**Control of the mean nearest-neighbour distance of AlGa2N3 (R3) by the biaxial strain in the (0001) plane**

The aim is to find the biaxial strain in the (0001) plane that brings the mean nearest-neighbour distance of AlGa2N3 (R3) to 1.9491 Å within 0.0020 Å. We calculate this with PBE in the unnamed plane-wave code. We compute this quantity only at -1.2, 0, +1.2 and +2.4 %.

At 0 %, the calculation yields 1.9300 Å. Because stretching a crystal usually moves its atoms apart and the present value is too low, we choose +2.4 % as the next setting. It gives 1.9493 Å.

The result meets the tolerance, and no further runs are needed. The runs, interpolated, reach precisely 1.9491 Å at approximately +2.38 %.